At which biaxial strain in the (11-20) plane does the in-plane stress of AgBiTeSe (R3m) come to 0.44 GPa, within 0.04 GPa? We find out with revPBE+D3(BJ) in CP2K. We restrict the search to the settings we can compute, which are -2.4, -1.2, +1.2 and +2.4 %.

We begin with −1.2 %. This gives −0.17 GPa. Our current result is too low. Because more stretching needs more tensile stress, we choose +2.4 % next. That run gives 0.41 GPa. That is close enough to 0.44 GPa, and we stop here after two runs.